# Matching a wanted minimum direct gap among crystals of two elements

The search covers 12 crystals of two elements, looking for one with a minimum direct gap of 5.1 eV, within 0.2 eV. Each candidate is calculated separately with rSCAN in VASP 6.6.1. All geometries had first been relaxed with LDA, a different method from the one used here. The mean atomic mass of every candidate is already known and listed below.

| candidate | structure | mean atomic mass (u) |
|---|---|---|
| ZrO2 | fluorite | 41 |
| Si3N4 | P6_3/m | 20 |
| ScN | rock salt | 29 |
| FeAs2 | Pnnm | 69 |
| Si3N4 | I-43d | 20 |
| ZrO2 | I4_1/amd | 41 |
| SiGe3 | P6_3mc | 61 |
| Si3N4 | Fd-3m | 20 |
| ZrO2 | rutile | 41 |
| Si3N4 | P31c | 20 |
| Ga2O3 | R-3c | 37 |
| SiGe7 | P3m1 | 67 |

A pattern from earlier results for crystals of two elements helps here: those whose mean atomic mass is higher mostly have a minimum direct gap that is smaller.

Calculated first, ZrO2 (I4_1/amd) yields a minimum direct gap of 4.7 eV.

That is too low, so the next candidate should have a lower mean atomic mass: Ga2O3, at 37 u. It gives 4.0 eV.

Against the rule of thumb, Ga2O3 takes us further from the target. The mean atomic mass is evidently not the only thing that counts, and the search continues. Since the result is too low, the search turns to ScN, whose mean atomic mass is lower at 29 u. Its result is 1.2 eV.

The value for ScN moves the wrong way, showing that more than mean atomic mass matters. The search carries on. Since the result is too low, the search turns to Si3N4 (P6_3/m), whose mean atomic mass is lower at 20 u. Its result is 5.3 eV.

That matches the target of 5.1 eV within the tolerance, so the search ends with this crystal.